## Searching crystals of space group Imm2 for a target minimum optical phonon frequency

Can one of 11 crystals of space group Imm2 reach a minimum optical phonon frequency of 114.8 cm⁻¹? A match within 4.0 cm⁻¹ counts. We test candidates one after another with SevenNet-l3i5, run in SevenNet. Past calculations have worked out the bulk modulus for each of these crystals. The table below collects them.

| candidate | bulk modulus (GPa) |
|---|---|
| ScNbFe2Mo2 | 179.55 |
| TiTaVC3 | 299.10 |
| Zn4HgTeSe4 | 50.83 |
| SiGeSnPbO8 | 178.18 |
| CoNiPt | 231.84 |
| ZnCdHgS3 | 56.26 |
| Al2Ga2InAs5 | 59.18 |
| TiTaNbC3 | 298.90 |
| Zr2HfTaMo2 | 166.59 |
| MgZn2Cd2Te5 | 37.71 |
| Ge7Sn3 | 54.24 |

The choice follows a trend seen in earlier results for crystals of space group Imm2. In these crystals, the minimum optical phonon frequency mostly rises with the bulk modulus. A higher bulk modulus usually means a higher minimum optical phonon frequency.

For SiGeSnPbO8, the first candidate, the minimum optical phonon frequency is 65.5 cm⁻¹. The result is below the target. We turn to a crystal with a higher bulk modulus: TiTaNbC3, at 298.90 GPa. Its result is 112.9 cm⁻¹. That matches the target of 114.8 cm⁻¹. The search ends here, after two runs.